### Search for a given ionisation energy in films that contain aluminium

Question: which of 15 films that contain aluminium has an ionisation energy of 5.27 eV, within 0.09 eV? The ionisation energy is calculated with HSEsol in VASP, one candidate at a time. Before these calculations, the crystal structures had been relaxed with PBE.

From earlier calculations, the candidates have the following band gaps:

| candidate | crystal structure | film | band gap (eV) |
|---|---|---|---|
| AlGa2Sb3(100) | Imm2 | 6.6 Å | 0.68 |
| Al2O3(100) | C2/m | 5.8 Å | 5.88 |
| Al2PN(11-20) | P3m1 | 3.5 Å | 3.52 |
| YAl2N3(10-10) | P-3m1 | 13.4 Å | 1.15 |
| ScAlGaN3(010) | Imm2 | 6.6 Å | 3.03 |
| Al5As4P(11-20) | R3m | 8.0 Å | 1.84 |
| Al2CS(11-20) | R3m | 13.8 Å | 1.58 |
| AlP(110) | zinc blende | 5.8 Å | 1.06 |
| AlGa2Sb2As(11-20) | P3m1 | 6.5 Å | 0.72 |
| Al4SbAs2P(11-20) | R3m | 10.2 Å | 1.07 |
| Al5As3P2(11-20) | R3m | 8.0 Å | 1.88 |
| Al2AsP(11-20) | P3m1 | 6.0 Å | 1.75 |
| Al2InAs3(010) | Imm2 | 6.2 Å | 0.75 |
| AlInSbP(11-20) | P3m1 | 4.3 Å | 2.38 |
| MgAlGaO4(11-20) | R3m | 6.3 Å | 4.05 |

The choice is guided by earlier results for films that contain aluminium: a larger band gap has mostly come with a higher ionisation energy. The search starts with YAl2N3(10-10), which gives 2.85 eV. The result is too low. Next comes MgAlGaO4(11-20), whose band gap is larger (4.05 eV). It gives 7.37 eV. The linear estimate from the last two results is a band gap of about 2.70 eV. The closest remaining candidate is AlInSbP(11-20), at 2.38 eV: 5.89 eV. Linear estimate: a band gap of about 1.68 eV. Nearest remaining candidate Al2AsP(11-20) (1.75 eV), result 6.06 eV. Against the rule of thumb, Al2AsP(11-20) lands further from the target. The band gap alone does not decide the result, and the search continues. To come down, the next choice is Al2CS(11-20), whose band gap of 1.58 eV is smaller. It gives 5.28 eV. The result meets the target of 5.27 eV, which ends the search with this crystal.